The task is to find, among 13 crystals of three elements, a crystal with a band gap of 1.529 eV give or take 0.200 eV. We work through the candidates one by one, using r2SCAN+rVV10 in VASP 6.6.1. The crystal structures had been relaxed beforehand with PBE.

The following table gives the known mean atomic mass for every candidate.

| candidate | mean atomic mass (u) |
|---|---|
| AlNiPt (P3m1) | 93.6 |
| Si2GeN4 (Pm) | 26.4 |
| Zr5SiN8 (F-43m) | 42.6 |
| Bi2Te2O (P4/nmm) | 137.8 |
| TiWO4 (Cmmm) | 49.3 |
| Ge5SnN8 (F-43m) | 42.4 |
| HfTiTe4 (P-4m2) | 122.8 |
| CrAuSe2 (P-3m1) | 101.7 |
| Ge3SnO8 (C2/m) | 38.7 |
| ScAlN2 (I4_1/amd) | 25.0 |
| LiInSe2 (Pna2_1) | 69.9 |
| In3SbP2 (P3m1) | 88.0 |
| SiGeO4 (P6_3) | 27.5 |

For crystals of three elements, earlier results point to an opposite trend: a higher mean atomic mass mostly means a smaller band gap. That trend guides our choice.

The first candidate is TiWO4, and its band gap comes out at 0.000 eV.

The result is below the target. We therefore move to a lower mean atomic mass and try ScAlN2 (25.0 u), which gives 1.375 eV.

That makes this crystal the one we wanted, and the search is done.